This search covers 11 crystals that contain potassium and looks for a band gap of 7.138 eV within 0.200 eV, using r2SCAN+D3(BJ) as implemented in VASP for one candidate after another.

The table below lists the volume per atom of each candidate, taken from earlier calculations.

| candidate | volume per atom (Å³) |
|---|---|
| K3Au3Sb2 (R-3m) | 29.50 |
| K2SrH2Br2 (P4/mmm) | 31.78 |
| KH (rock salt) | 22.00 |
| K4Ga4Se7S (P3m1) | 29.40 |
| KNaF2 (R-3m) | 14.86 |
| K2BrCl (R-3m) | 32.62 |
| KF (rock salt) | 18.46 |
| K3NaTeSeO6 (P3) | 17.22 |
| K2ZnH2Br2 (P4/mmm) | 22.98 |
| K2Te (antifluorite) | 44.47 |
| CsK3H4 (Pm-3m) | 25.14 |

For crystals that contain potassium, earlier results show a band gap that is mostly smaller where the volume per atom is larger. We let this guide which candidate to try. First up is KH, with a result of 3.888 eV. That is too low, so next we take a crystal with a smaller volume per atom: KNaF2, whose volume per atom is 14.86 Å³. It gives 7.115 eV. That is close enough to 7.138 eV, and this crystal is the one we were after.